Which biaxial strain in the (001) plane brings the minimum direct gap of ZnS (zinc blende) to 1.990 eV? We accept results within 0.010 eV. Each run is done with CP2K at the LDA level. Runs can be done at 0, +0.8, +1.6 and +2.4 % and nowhere else. Any answer has to come from one of these settings.

The first run, at 0 %, gives 2.062 eV. The opening run used one end of the settings. Its value is above what we want. Only the settings on one side can help now. With +1.6 %, the result is 1.921 eV. A linear estimate from the last two points puts the target near +0.82 %. We run +0.8 %, the closest setting. It gives 1.989 eV. The result falls within the tolerance. The search is done, with three runs in total.